This search looks for the pressure at which the minimum direct gap of KZnF3 (cubic perovskite) comes to 9.01 eV, within 0.05 eV, using PBE0@PBE in GPAW. The crystal structures come from a prior relaxation with r2SCAN. Our setup supports runs at 0, 3, 6 and 12 GPa only.

We start at 6 GPa and obtain 9.25 eV.
To find the direction after a result above the target, we run at 0 GPa and obtain 8.71 eV.
A linear estimate from the last two runs puts the target near 3.3 GPa. We run at 3 GPa, the closest available setting, and obtain 8.99 eV.
That is within the tolerance, which ends the search after three runs.